# Finding the share of Mg replaced by Ca that gives MgHgO2 (R-3m) the wanted lattice parameter a

For MgHgO2 (R-3m), we search for the share of Mg replaced by Ca that gives a lattice parameter a of 3.45 Å, with a tolerance of 0.02 Å. The calculations use r2SCAN in the unnamed code. Calculations are limited to this set: 0, 33.3, 66.7 and 100 %.

Starting at 100 %, we obtain 3.57 Å.

The first run, at the outermost setting, gave a value that is too high. With that, the search can only move in one direction. Next comes 33.3 %, with a result of 3.32 Å.

From the last two runs, a linear estimate puts the target at roughly 68 %. We run at 66.7 %, as close as we can get, and obtain 3.45 Å.

This is within the tolerance of the target, so the search stops here.